**Finding the pressure that gives HgS (rock salt) a chosen density**

For HgS (rock salt), the task is to find the pressure at which the density equals 11.86 g/cm³ to within 0.10 g/cm³. The runs below are PBEsol calculations done in the unnamed plane-wave code. The set of allowed settings is limited to -2, -1, 0, 0.9, 2.1, 4.5, 9, 15, 22.5 and 30 GPa.

At 22.5 GPa, the first run gives a value of 11.38 g/cm³.
We know that pressure raises the density. With the current value too low, this points to 30 GPa as the next setting, which gives 11.82 g/cm³.
Since this is close enough to 11.86 g/cm³, the search is complete.